**Finding the biaxial strain in its plane at which WTe2 (single layer) has a given minimum direct gap**

Exercise: at which biaxial strain in its plane does the minimum direct gap of WTe2 (single layer) reach 0.85 eV, within 0.01 eV? We answer this with calculations using r2SCAN in GPAW. A calculation is possible at 0, +1, +2 and +3 %, but at no other setting.

The first setting is 0 %. The value there is 1.13 eV. Since the first run sits at the end of the range and gives a value that is too high, only one direction is open. We try +2 %. This gives 0.93 eV. A straight line through the last two runs reaches the target at about +2.8 %. The nearest setting available is +3 %. It gives 0.85 eV. This is within the tolerance, so the search ends.

Here are the runs from this exercise, listed in the order they were made.

```
strain (%)	minimum direct gap (eV)
0	1.13
2	0.93
3	0.85
```